**Selecting one of the crystals with the cubic Laves structure by density of states near the Fermi level**

The aim is to find which of 9 crystals with the cubic Laves structure has a density of states near the Fermi level of 1.32 states/eV per atom, to within 0.05 states/eV per atom. The density of states near the Fermi level is calculated for one candidate at a time with revTPSS in VASP 6.6.1.

Earlier calculations give the following values of mean nearest-neighbour distance for the candidates.

```
candidate  mean nearest-neighbour distance (Å)
ZrCo2                                    2.548
TiCo2                                    2.452
Au2Bi                                    2.974
TaCo2                                    2.485
BaAl2                                    3.148
NbCo2                                    2.494
HfCo2                                    2.530
Au2P                                     2.851
CaPt2                                    2.849
```

The choice is guided by earlier results for crystals with the cubic Laves structure, in which a larger mean nearest-neighbour distance usually accompanies a lower density of states near the Fermi level.

The first candidate is Au2P, whose density of states near the Fermi level comes out at 0.26 states/eV per atom. The result lies below the target. The next choice, TiCo2, has a smaller mean nearest-neighbour distance of 2.452 Å and gives 1.34 states/eV per atom. This meets the target of 1.32 states/eV per atom to within tolerance, and the search among the crystals ends.